Using r2SCAN in the unnamed code, we search for the biaxial strain in the plane normal to [001] that gives Zr3Si2 (P4/mbm) a shortest interatomic distance of 2.53 Å, within a tolerance of 0.01 Å. Calculations can be done at -1.28, -0.84, 0, +3.35 and +4.79 % and at no other settings.

The first run, at 0 %, gives 2.45 Å. The current value is too low. From physics, stretching a crystal usually moves its atoms apart, so the search moves on to +4.79 %. The result is 2.57 Å. From a linear estimate, the target should lie near +3.19 %. The closest setting available is +3.35 %, giving 2.54 Å. This lands close enough to 2.53 Å, and we stop.